Among 14 crystals of three elements, one with an effective electron mass of 1.622 mₑ is sought. The tolerance is 0.080 mₑ. Calculations run one by one with CP2K and PBE. The band gap of every candidate is known from earlier calculations. It is listed below.

```
candidate            band gap (eV)
Ge2CO6 (C222)                  3.1
Hf3TiO8 (P-43m)                3.3
La4Ti3O12 (R-3)                3.0
Zn3Cd2S5 (R3m)                 1.3
Zn2In2O5 (P6_3/mmc)            0.7
Na2HgO2 (I4/mmm)               1.7
ZrSiO4 (P2_1/m)                4.1
TiSiO4 (P4_122)                3.5
SnCO4 (P2_1)                   1.7
ZrHfSe4 (P4/nbm)               0.4
YInN2 (C2/m)                   0.4
TiSiO4 (I4_1md)                1.5
CdSnO3 (R-3)                   0.7
CaMg2Sb2 (P-3m1)               0.9
```

Earlier results for crystals of three elements show a trend. Those with a larger band gap mostly have a larger effective electron mass. This guides the choice of candidate. The first candidate is SnCO4. Its effective electron mass comes out as 0.490 mₑ. A result that is too low calls for a larger band gap. The candidate TiSiO4 (P4_122) has 3.5 eV. It yields 2.312 mₑ. If the last two results are joined by a straight line, the target corresponds to a band gap of roughly 2.8 eV. Among those not yet calculated, La4Ti3O12 (3.0 eV) is nearest, and the result is 1.671 mₑ. This is the crystal sought. The search stops after three runs.